The aim was to find the pressure for which the lattice parameter a of LaYGa2O6 (R32) equals 5.50 Å to within 0.01 Å. To this end, PBE calculations were run with VASP 6.6.1. Calculations can be performed only at the following settings: 0, 5, 10 and 15 GPa.

A first calculation was made at 0 GPa, yielding 5.55 Å. A value that is too high has been obtained up to this point. Since pressure usually shortens the lattice parameters, the setting 5 GPa is selected next, and the result is 5.50 Å. This lies within the tolerance, and the search is ended.